The biaxial strain in the (0001) plane at which the density of Al2GaIn3Cu6O12 (P-31m) equals 5.924 g/cm³, to within 0.010 g/cm³, is found by calculations in Quantum ESPRESSO with PBE. Admissible settings: -1, 0, +1 and +2 %. No intermediate values can be computed.

A first calculation at 0 % returns 5.837 g/cm³.

The current result is too low. It is known that stretching a crystal usually lowers its density. The search therefore moves to -1 %, which yields 5.921 g/cm³. This meets the target 5.924 g/cm³ within the tolerance. The search ends, having taken two runs.